We want to find the biaxial strain in the (100) plane at which the band gap of Cd4TeSeS2 (Amm2) reaches 0.879 eV, within 0.020 eV. To answer this, we run GLLB-SC calculations in GPAW 26.7.0. We take the crystal structures as relaxed earlier with r2SCAN. Keep in mind that runs are possible at -1.6, -0.8, 0, +0.8 and +1.6 % and at no other settings.

Our starting point is 0 %. There the result is 1.039 eV. That lies above the target. To see which direction helps, we add a run at -1.6 %, and obtain 1.248 eV.

A straight line through the last two runs reaches the target at about +1.22 %. The nearest setting available is +1.6 %, which gives 0.804 eV. A linear estimate from the last two runs points to about +1.06 %. The nearest setting we can use is +0.8 %, and it gives 0.924 eV. The search ends without a matching setting. The settings +0.8 % and +1.6 % are neighbours, and the target of 0.879 eV lies between their results, but neither result falls within the tolerance. The closer of the two is +0.8 %, with 0.924 eV. A straight line between the two results would reach the target at about +1.10 %.

To close, the runs are set out below in the sequence in which they were done.

| strain (%) | band gap (eV) |
|---|---|
| 0 | 1.039 |
| -1.6 | 1.248 |
| 1.6 | 0.804 |
| 0.8 | 0.924 |